We search 14 crystals of space group P3m1 for one with a longitudinal speed of sound of 6.91 km/s to within 0.10 km/s, running MACE-MPA-0 calculations in MACE one candidate at a time. For each candidate, the mean nearest-neighbour distance is known from earlier calculations and appears below.

```
candidate    mean nearest-neighbour distance (Å)
AlB2AsP2                                  2.0263
Ni2Ir3RuSi3                               2.3830
AlGa2As2P                                 2.4272
AlCuPt                                    2.5451
NbCrCN                                    2.0780
NiRu2SiGe2                                2.5009
HfVC                                      2.1397
AlIn3N4                                   2.0725
AlCuAg                                    2.6205
EuAl2GaAs                                 2.6690
GaAlSb2                                   2.6857
Al2Ni2Cu                                  2.4050
Cd3TeSeS                                  2.6719
InCoNi2Sb                                 2.4942
```

For crystals of space group P3m1, earlier results suggest a simple guide: a larger mean nearest-neighbour distance usually comes with a lower longitudinal speed of sound.

The first candidate is AlGa2As2P, with a longitudinal speed of sound of 5.49 km/s. That is too low, so the next candidate should have a smaller mean nearest-neighbour distance: HfVC, with 2.1397 Å. It gives 4.86 km/s. The result for HfVC moved away from the target, against the rule of thumb, so the mean nearest-neighbour distance is not all that counts. The search goes on. Since the result is below the target, we pick a crystal with a smaller mean nearest-neighbour distance, namely AlB2AsP2 (2.0263 Å). It gives 6.97 km/s. That matches the target of 6.91 km/s, so this is the crystal we were looking for, found after three runs.